The question was at which pressure the density of Li2TaPO6 (P4/m) comes to 5.647 g/cm³, within 0.010 g/cm³. We answered it with MACE-MPA-0+D3(BJ) calculations in MACE. The accessible settings are restricted to 0, 2, 4 and 8 GPa.

A first calculation at 0 GPa yielded 5.547 g/cm³.
So far the result is too low. It is known that pressure raises the density. The search therefore moves to 4 GPa. There the value is 5.668 g/cm³.
Because the target lies between the results for 0 GPa and 4 GPa, we chose 2 GPa in between. This run gave 5.608 g/cm³.
No available setting meets the tolerance. The results for 2 GPa and 4 GPa, two adjacent settings, lie on either side of 5.647 g/cm³. The better of these is 4 GPa, giving 5.668 g/cm³. Interpolating linearly between them, the target would be reached at about 3.3 GPa.